# Screening films that contain magnesium by their work function

Here is our question. Which of 17 films that contain magnesium has a work function of 2.94 eV, within 0.06 eV? We calculate the work function for one candidate at a time, using PBEsol in Quantum ESPRESSO 7.5.

Before we start, let us look at what is known. Earlier calculations provide the mean nearest-neighbour distance of each candidate. The table lists them.

| candidate | crystal structure | film | mean nearest-neighbour distance (Å) |
|---|---|---|---|
| Mg4InSb(11-20) | R-3m | 7.1 Å | 2.88 |
| MgZnAu2(110) | – | 9 Å, Zn at the surface | 2.73 |
| MgAl2(0001) | CdI2 type | 21.5 Å | 2.90 |
| MgAu(110) | CsCl type | 18.4 Å | 2.80 |
| Mg2MnB6(001) | C2/m | 6.1 Å | 1.87 |
| MgCdAu2(110) | – | 9 Å, Cd at the surface | 2.77 |
| MgSc5Al3(10-10) | – | 13 Å, Mg at the surface | 2.85 |
| La2MgCd(110) | – | 11 Å, Mg at the surface | 3.28 |
| Li2MgTl(110) | Heusler | 4.7 Å | 2.95 |
| Li5Mg(11-20) | P-6m2 | 7.7 Å | 2.98 |
| MgScPd2(111) | – | 8 Å, Pd at the surface | 2.73 |
| LiMgSn(110) | half-Heusler | 4.5 Å | 2.83 |
| MgNiO2(11-20) | R-3m | 7.4 Å | 2.00 |
| Mg3Cu2Au3(111) | – | 9 Å, Mg at the surface | 2.73 |
| MgFe2O3(001) | I4/mmm | 6.4 Å | 2.10 |
| Li4Mg(100) | C2/m | 6.8 Å | 2.88 |
| MgNi2O3(10-10) | P-3m1 | 5.1 Å | 1.87 |

We can use earlier results for films that contain magnesium. In these, a larger mean nearest-neighbour distance usually comes with a smaller work function. So the mean nearest-neighbour distance helps us choose.

The search starts at LiMgSn(110). There the work function is 3.44 eV. The value lies above the target. The next candidate should have a larger mean nearest-neighbour distance. La2MgCd(110) has 3.28 Å, and it gives 2.97 eV. Here we have found the crystal we were looking for. No more candidates need checking.